Target: a lattice parameter a of 2.9293 Å ± 0.0020 Å for Ti2SiSnO8 (Pmmm). Parameter varied: pressure. Method: r2SCAN, VASP. Only the settings 0, 4, 8 and 16 GPa are available for the calculations.

At 4 GPa the first result is 2.9349 Å.

The current result is too high. It is known that pressure usually shortens the lattice parameters, so the search moves to 8 GPa, where the value is 2.9254 Å. No setting meets the tolerance. The target of 2.9293 Å lies between the results for the neighbouring settings 4 GPa and 8 GPa, but neither result is close enough. The nearer is 8 GPa, with 2.9254 Å. A straight line between the two results reaches the target at about 6.4 GPa.